Solution sheet: biaxial strain in the (010) plane and the density of Ta2VW3C6 (Cm)

Task: find the biaxial strain in the (010) plane at which Ta2VW3C6 (Cm) has a density of 14.199 g/cm³, within 0.030 g/cm³. The runs use PBEsol in GPAW 26.7.0. The choice of setting is limited to -3, -2, -1 and 0 %.

We begin at 0 % and get 13.737 g/cm³.
The value so far is too low. We know that stretching a crystal usually lowers its density. So the next setting is -1 %. It gives 13.961 g/cm³.
Draw a straight line through the last two results. It meets the target near -2.1 %. So the next run is at -2 %, which gives 14.187 g/cm³.
This is within the tolerance. The search ends.